At which biaxial strain in the (100) plane does the volume per atom of TiTa4WC6 (C2/m) reach 11.19 Å³, within 0.03 Å³? Calculations with r2SCAN in VASP 6.6.1 answer this question. At present, runs can be set up at -2.4, -1.2, 0, +1.2 and +2.4 % only.

A first run at 0 % results in 10.86 Å³. It is known that stretching a crystal usually gives it more volume. As the current value is too low, the next setting is +2.4 %, and it gives 11.21 Å³. That is close enough to 11.19 Å³, so the search stops after two runs. An interpolation between the runs places exactly 11.19 Å³ at about +2.26 %.